At what strain along [0001] under uniaxial stress does the uniaxial stress of Ru4Si3Ge (R3) come to 7.373 GPa, within 0.800 GPa? This is settled by calculations with r2SCAN in VASP. No settings other than -2.4, -1.2, +1.2 and +2.4 % were accessible to the calculations.

The search starts at +1.2 %, which gives 3.954 GPa. Since more stretching needs more tensile stress and the present value is too low, +2.4 % is the natural next setting. It yields 7.667 GPa. With this value inside the tolerance, no further runs are needed. By interpolation between the runs, the setting for exactly 7.373 GPa is about +2.30 %.